At which biaxial strain in the (001) plane does the volume per atom of In2S3 (I4_1/amd) come to 23.53 Å³, within 0.01 Å³? To answer this, MACE-MPA-0+D3(BJ) calculations are run in MACE at several settings. Calculations are possible at -1.5, -1, -0.5 and 0 %. Settings in between these values are not covered.

The first run, at -1.5 %, gives 23.40 Å³. The current result is too low. Since stretching a crystal usually gives it more volume, the next setting is chosen on the side that corrects this, which is -1 %. It gives 23.46 Å³. From the last two runs, a linear estimate puts the target at about -0.42 %. The run is made at -0.5 %, the nearest available setting, and gives 23.53 Å³. The target of 23.53 Å³ is reached at -0.5 %, where the result is 23.53 Å³.